### Finding a crystal with a set maximum zone-centre phonon frequency without LO shift among crystals that contain magnesium

We search 15 crystals that contain magnesium for a maximum zone-centre phonon frequency without LO shift of 257.9 cm⁻¹ within 20.0 cm⁻¹, calculating each candidate separately with PBEsol in VASP 6.6.1.

Earlier calculations supply these values of the mean nearest-neighbour distance for the candidates:

| candidate | structure | mean nearest-neighbour distance (Å) |
|---|---|---|
| Mg4HfN4 | P-43m | 2.10 |
| MgCdO2 | R3m | 2.02 |
| MgZn5Se6 | P3m1 | 2.45 |
| MgS3 | P-42_1m | 2.18 |
| CsNaMgSe2 | P-4m2 | 2.93 |
| MgTeO4 | Cmcm | 1.87 |
| MgSnN2 | P3m1 | 2.05 |
| MgAg3 | Cu3Au type | 2.88 |
| BaMgGa | P4/nmm | 3.07 |
| MgS | wurtzite | 2.44 |
| MgZnCd2 | Heusler | 2.91 |
| Mg6ZnS7 | R-3m | 2.57 |
| Mg3Zn2CdSe6 | P31m | 2.50 |
| Mg3Sn | P6_3/mmc | 3.13 |
| CaMg2Pb | P4/mmm | 3.17 |

For crystals that contain magnesium, earlier results link a larger mean nearest-neighbour distance to a lower maximum zone-centre phonon frequency without LO shift in most cases, and the choice of the next candidate follows this trend.

For BaMgGa, the first candidate, the calculation yields 226.5 cm⁻¹. Since the value is too low, we move to a smaller mean nearest-neighbour distance and calculate CsNaMgSe2 (2.93 Å), which yields 256.6 cm⁻¹. That matches the target of 257.9 cm⁻¹ within the tolerance, and the search ends after two runs.